# Finding the biaxial strain in the (001) plane that gives Mn2CoNi (P2/m) the wanted Fermi velocity

This memo describes a search for the biaxial strain in the (001) plane at which Mn2CoNi (P2/m) has a Fermi velocity of 2.472 ×10⁵ m/s, within 0.020 ×10⁵ m/s. Each run is a calculation with PBEsol in VASP 6.6.1. Runs are possible at -2.4, -1.2, 0, +1.2 and +2.4 % and at no other setting.

We start at -2.4 %, which gives 2.755 ×10⁵ m/s.
The starting setting sat at the edge of what is available, and the value it produced is too high. That leaves only settings on one side. Running 0 % next gives 2.580 ×10⁵ m/s.
A linear estimate from the last two runs puts the target at about +1.5 %. We run the nearest available setting, +1.2 %, and get 2.486 ×10⁵ m/s.
This meets the tolerance, and no further runs are needed.

The table below lists every run described above, in the order in which they were carried out.

\begin{tabular}{lr}
\hline
strain (\%) & mean Fermi velocity (×10⁵ m/s) \\
\hline
-2.4 & 2.755 \\
0 & 2.580 \\
1.2 & 2.486 \\
\hline
\end{tabular}